### MnGaSn (P4/nmm): adjusting the thickness of a film with (100) faces to obtain a set net spin moment per atom

This search looked for the thickness of a film with (100) faces that gave MnGaSn (P4/nmm) a net spin moment per atom of 0.775 μB, within 0.009 μB. The net spin moment per atom was calculated with LDA, using Quantum ESPRESSO. The only settings at which runs could be carried out were 4, 6.1, 8.1 and 10.1 Å.

The search began at 8.1 Å, with a result of 0.827 μB. The value was above the target. Since one run could not show the direction, a second run was made at 6.1 Å, which gave 0.840 μB. The change moved away from the target, so I went to the other side, to 10.1 Å. It gave 0.770 μB. This was within the tolerance of the target, so the search ended.